Thickness of a film with (100) faces and the work function of LaGa2Ni (Cmmm)

Calculations with PBE in the unnamed plane-wave code show at which thickness of a film with (100) faces the work function of LaGa2Ni (Cmmm) comes to 3.647 eV, within 0.020 eV. The calculations can be done at 4.3, 6.4, 8.5 and 10.7 Å only.

A first run at 8.5 Å gives 3.689 eV. The result exceeds the target. We need a second point to find the direction. At 4.3 Å we get 3.390 eV. The target falls between the values at 4.3 Å and 8.5 Å. A run at 6.4 Å, in between, gives 3.634 eV. This is within the tolerance, and the search ends.